Using VASP at the mBJ level, we search for the pressure that brings the maximum atomic spin moment of VSe (Cmcm) to 2.268 μB within 0.005 μB. Crystal structures were relaxed beforehand with PBEsol. We considered exclusively the values 0, 2, 4 and 8 GPa.

The first run, at 0 GPa, gives 2.279 μB. Starting from the outermost setting produced a result that was too high. This leaves one side of the range, and 2 GPa is tried next, giving 2.253 μB. Since neither 0 GPa nor 2 GPa gives a result within the tolerance, no setting is found, even though these neighbours bracket the target of 2.268 μB. The closest is 0 GPa, at 2.279 μB. By linear interpolation, the target corresponds to about 0.8 GPa.